This entry determines the biaxial strain in the (001) plane at which SiGeN2O (P2_1) attains a volume per atom of 12.7 Å³, within a tolerance of 0.1 Å³. The calculations use PBEsol and were run in Quantum ESPRESSO. Only the settings -2.4, -1.2, 0, +1.2 and +2.4 % are accessible to calculation.

A first calculation at 0 % yields 12.9 Å³.

The value obtained so far is too high. Since stretching a crystal usually gives it more volume, the next run is made at −1.2 %, which gives 12.7 Å³.

This value lies within the tolerance, so no further runs are needed.